## Using biaxial strain in the (0001) plane to adjust the strain normal to the plane of Ba2N (R-3m)

The question is this. At which biaxial strain in the (0001) plane does the strain normal to the plane of Ba2N (R-3m) reach -0.307 %, within 0.070 %? We answer it with calculations using r2SCAN in the unnamed plane-wave code. Only a fixed set of settings can be run: -2.4, -1.2, +1.2 and +2.4 %.

Our first run is at -2.4 %. It yields 0.756 %. Here the result is too high. Since a crystal that is stretched in a plane usually gets thinner across it, we can tell where to look rather than guess. The next run uses -1.2 %, and it yields 0.337 %. Following the straight line through the last two runs leads to about +0.6 %. So the next run is at +1.2 %, which yields -0.301 %. We are now within the tolerance, and the search is complete.